The task is to identify, among 12 crystals of space group Cmm2, one with a formation energy of −3.0084 eV/atom within 0.1000 eV/atom. Calculations with r2SCAN in VASP 6.6.1 are carried out for one candidate at a time.

For each candidate, the mean nearest-neighbour distance has been determined in earlier calculations. These values are as follows.

| candidate | mean nearest-neighbour distance (Å) |
|---|---|
| TaVIr2O8 | 1.931 |
| Hf2SiSnO8 | 1.912 |
| Ta2WMoSi8 | 2.630 |
| Al2Ga2Sb3P | 2.514 |
| Zn3CdTe2Se2 | 2.551 |
| ZrGeSn2O8 | 1.972 |
| Ba3ZrTi2O9 | 2.117 |
| Zr3TaGe2C2 | 2.205 |
| TaNb2WO8 | 2.002 |
| Hf2TaIrO8 | 2.015 |
| Zn2CdHgTe2Se2 | 2.585 |
| NbSi3Ge2C2 | 2.044 |

Within crystals of space group Cmm2, earlier results suggest that the formation energy is mostly higher where the mean nearest-neighbour distance is larger. The candidates are chosen with this in mind.

1. The first candidate is ZrGeSn2O8, whose formation energy comes out as −2.2982 eV/atom.
2. The result lies above the target. Accordingly, Hf2SiSnO8 was selected, whose mean nearest-neighbour distance of 1.912 Å is smaller. Its calculation yielded −3.0428 eV/atom.

Hf2SiSnO8, with a result of −3.0428 eV/atom, fulfils the target, and the search is complete.